One candidate at a time, PBEsol calculations in Quantum ESPRESSO 7.5 give the mean nearest-neighbour distance of 11 crystals that contain nitrogen until one reaches 2.176 Å, within 0.010 Å.

Known in advance, the mean atomic mass of each candidate is listed below:

```
candidate        mean atomic mass (u)
Al2InN3 (P3m1)                  35.13
SrSi6N8 (Imm2)                  24.55
Ga3InN4 (Pm-3m)                 47.50
Zr5CN4 (R-3m)                   52.42
TiNbMoN3 (P3m1)                 46.46
ZnAl2GeN4 (Pm)                  31.00
Ga3PN2 (P6_3mc)                 44.69
TiVN (P4/nmm)                   37.61
HfNbCN (P-6m2)                  74.35
ScAl2InN4 (Pm)                  33.72
Ti2VN3 (I4/mmm)                 31.45
```

In earlier results on crystals that contain nitrogen, mean atomic masses and mean nearest-neighbour distances mostly rise together: a higher mean atomic mass, a larger mean nearest-neighbour distance. That guides the choice.

A first run on Ti2VN3 returns a mean nearest-neighbour distance of 2.053 Å. To bring the value up, the next candidate has a higher mean atomic mass: Ga3PN2 (44.69 u). It returns 2.014 Å. The rule of thumb fails for Ga3PN2, whose result drifted from the target. More than mean atomic mass is at work. To bring the value up, the next candidate has a higher mean atomic mass: Zr5CN4 (52.42 u). It returns 2.280 Å. Joining the last two results by a straight line points to a mean atomic mass of roughly 49.40 u. Ga3InN4 lies nearest with 47.50 u and yields 2.177 Å. Done in four runs: this crystal is the one that was looked for.